We sought the strain along [001] under uniaxial stress at which the volume per atom of CaHfTa2O8 (P2) reaches 12.697 Å³, within 0.006 Å³, using PBE calculations in GPAW 26.7.0. Only the settings -2.4, -1.6, -0.8 and 0 % are accessible in the present set of runs.

We started at 0 %, which gives 12.739 Å³. At this stage the result was too high. It is known that stretching a crystal usually gives it more volume, so -1.6 % was chosen next, giving 12.664 Å³.

The linear estimate from the last two runs is about -0.90 %. Choosing the nearest setting, -0.8 %, gives 12.701 Å³. The result agrees with the target of 12.697 Å³ within the tolerance, so the search stopped here.